## A search over biaxial strain in the (0001) plane for a given mean nearest-neighbour distance in GaIn2P3 (P3m1)

The question is at which biaxial strain in the (0001) plane the mean nearest-neighbour distance of GaIn2P3 (P3m1) reaches 2.4872 Å, to within 0.0010 Å. We answer it by calculation with GFN1-xTB in tblite 0.8.0. The calculations are limited to a fixed set of settings, namely -1, 0, +1 and +2 %, and no values in between are available.

We begin at +1 % and obtain 2.5014 Å. The value so far is too high. Since stretching a crystal usually moves its atoms apart, the next setting should lie on the side this indicates, and so we take 0 %, which gives 2.4951 Å.

The straight line through the two most recent results crosses the target close to −1.3 %. So we run at −1 %, the nearest setting, and get 2.4868 Å. That settles it. At −1 %, the result of 2.4868 Å lies within the tolerance, after three runs.